Our question concerns BaTiSO2 (P4/mmm): for which pressure is its lattice parameter c equal to 4.7125 Å, within a tolerance of 0.0060 Å? We answer it by calculation, using Quantum ESPRESSO with PBEsol. In the present case, a calculation can be run at 0, 2.5, 5 and 7.5 GPa only.

The first run, at 5 GPa, gives 4.6745 Å. The current value is too low. From physics we expect the following: pressure usually shortens the lattice parameters. Following this, we continue with 0 GPa and obtain 4.7575 Å. A straight line through the last two results reaches the target at about 2.7 GPa. The nearest available setting is 2.5 GPa, which gives 4.7136 Å. The value agrees with the target of 4.7125 Å within the tolerance, which concludes the search after three runs.